**Looking among crystals of space group Pm-3m that contain tin for a set mean nearest-neighbour distance**

Which of 14 crystals of space group Pm-3m that contain tin has a mean nearest-neighbour distance of 2.5637 Å, to within 0.0300 Å? The mean nearest-neighbour distance is calculated with PBEsol in VASP 6.6.1, one candidate at a time.

Below are the candidates and their already known mean atomic mass.

| candidate | mean atomic mass (u) |
|---|---|
| Ti3VCo8Sn4 | 71 |
| TiV3Co8Sn4 | 72 |
| CaSn3Te4 | 113 |
| CaSn3Se4 | 89 |
| Ba3SnO | 109 |
| Mg3SnO | 42 |
| Sn | 119 |
| Sn4SeS3 | 81 |
| Sn3PbS4 | 86 |
| Zn3SnTe4 | 103 |
| Fe3SnC | 60 |
| Sc3SnB | 53 |
| GeSn3Te4 | 117 |
| CaSn3S4 | 66 |

For crystals of space group Pm-3m that contain tin, earlier results link a higher mean atomic mass with a larger mean nearest-neighbour distance in most cases. That trend steers the choice of candidate.

The first candidate is Sn3PbS4, with a mean nearest-neighbour distance of 2.8914 Å. Too high. The next candidate should have a lower mean atomic mass, so Fe3SnC (60 u) is tried. It gives 2.0504 Å. Joining the last two points with a straight line gives a mean atomic mass near 76 u. TiV3Co8Sn4, with 72 u, is nearest among the rest and gives 2.5723 Å. That result meets the target of 2.5637 Å, and the search stops after three runs.